## Selecting among crystals with the Heusler structure by their maximum zone-centre phonon frequencies without LO shift

I ask which of 11 crystals with the Heusler structure has a maximum zone-centre phonon frequency without LO shift of 309.14 cm⁻¹, within 5.00 cm⁻¹, and calculate the maximum zone-centre phonon frequency without LO shift one candidate at a time with MACE-MPA-0 in MACE.

The table gives the mean nearest-neighbour distance of every candidate, as obtained in earlier calculations.

| candidate | mean nearest-neighbour distance (Å) |
|---|---|
| Mg2AuAs | 2.912 |
| TaCo2Sn | 2.648 |
| Zn2RhRu | 2.623 |
| Ba2NdIn | 3.729 |
| NiPd2Sn | 2.718 |
| Al2CuIr | 2.593 |
| Cd2RhW | 2.836 |
| YCdAu2 | 3.035 |
| CuAg2Sn | 2.856 |
| CsNa2P | 3.275 |
| AgAuHg2 | 2.976 |

I guide the selection by a trend seen in earlier results for crystals with the Heusler structure: a larger mean nearest-neighbour distance mostly comes with a lower maximum zone-centre phonon frequency without LO shift.

The first candidate is NiPd2Sn, for which I obtain 175.79 cm⁻¹. Since the value is too low, the next candidate should have a smaller mean nearest-neighbour distance. I take Al2CuIr (2.593 Å), which yields 305.89 cm⁻¹. This crystal matches the target of 309.14 cm⁻¹ within the tolerance, so it is the one I was looking for. The search took two runs.